### Selection of a crystal from crystals that contain gallium by its mean nearest-neighbour distance

We search among 12 crystals that contain gallium for a crystal with a mean nearest-neighbour distance of 1.99 Å, within 0.03 Å. We calculate the mean nearest-neighbour distance for one candidate at a time with LDA in GPAW.

The table below lists the mean atomic mass, which we know in advance for all candidates.

| candidate | mean atomic mass (u) |
|---|---|
| GaS (I4/mcm) | 51 |
| LiGaTe2 (I-42d) | 83 |
| Ga4C (P-43m) | 58 |
| GaInS3 (P6_3/mmc) | 56 |
| GaAlAs2 (P3m1) | 62 |
| Li2Zn2GaSb (R3m) | 56 |
| GaAs (NiAs type) | 72 |
| GaTe (NiAs type) | 99 |
| Mn3GaC (Pm-3m) | 49 |
| ScGa3N4 (Cm) | 39 |
| GaGeBiS4 (I-4m2) | 69 |
| YTi2Ga4 (I4/mmm) | 66 |

For crystals that contain gallium, a higher mean atomic mass mostly goes with a larger mean nearest-neighbour distance in earlier results. We use this trend to choose the next candidate.

Our first calculation, for GaAs, gives 2.65 Å. To bring the value down, we move to Mn3GaC, which has a lower mean atomic mass (49 u). Its result is 2.02 Å. This makes it the crystal sought, and the search stops here.